# Selecting from crystals that contain lead by minimum direct gap

This entry identifies which of 9 crystals that contain lead has a minimum direct gap of 3.5 eV, within 0.1 eV. It calculates the minimum direct gap for one candidate at a time with HSE06@PBE in GPAW 26.7.0. The calculations use crystal structures relaxed beforehand with another method, PBE. Each candidate comes with a known mean atomic mass, given below.

```
candidate,structure,mean atomic mass (u)
Cs2BaPbI6,P4/mmm,137.18
Pb4TeSe2S,Pm,143.30
ZnSnPb6Te8,P2/m,153.01
SrSn2PbO6,P4mm,62.82
SrHf2PbO6,Pmm2,74.78
ZrHfPb2O6,P4/mmm,78.01
Cd3PbSe2S2,Pm,95.81
Cs2Pb2I3Br3,Pmm2,130.06
SiPbO4,I4_1md,49.88
```

For crystals that contain lead, earlier results link a higher mean atomic mass to a smaller minimum direct gap in most cases. The choice of the next candidate follows this trend. Starting with Cs2Pb2I3Br3, the search obtains 2.1 eV. Since the value lies below the target, the search picks ZrHfPb2O6, whose mean atomic mass of 78.01 u is lower. It gives 3.5 eV. This matches the target of 3.5 eV, and the search ends after two runs.